The aim of this search is a Debye temperature of 466 K within 20 K among 16 crystals of two elements. The Debye temperature of each candidate was calculated individually with r2SCAN in VASP 6.6.1.

Each candidate's mean nearest-neighbour distance was already available from earlier calculations. I list them here.

```
candidate     structure  mean nearest-neighbour distance (Å)
MgS            wurtzite                               2.4460
Mg2C       antifluorite                               2.3446
Ag2Te              Cmce                               2.8898
GaP         zinc blende                               2.3609
LaSe          rock salt                               3.0513
Mg3Bi2            P-3m1                               2.9522
MgCd               Pmma                               3.0317
GaP           rock salt                               2.5584
K2Se       antifluorite                               3.3277
InSb           wurtzite                               2.8363
In2Ru              Fddd                               2.7925
NbP             WC type                               2.5427
MnSe        zinc blende                               2.5655
WGe2             I4/mmm                               2.6722
HfO2           fluorite                               2.1788
FeCo          CsCl type                               2.4574
```

Among crystals of two elements, a larger mean nearest-neighbour distance has mostly gone with a lower Debye temperature in earlier results, and I chose candidates accordingly.

The first candidate is LaSe, whose Debye temperature comes out as 253 K. The value is below the target. Moving to a smaller mean nearest-neighbour distance, I calculated WGe2, whose mean nearest-neighbour distance is 2.6722 Å, and found 477 K. That is within the tolerance of the target, and I stopped the search at this crystal.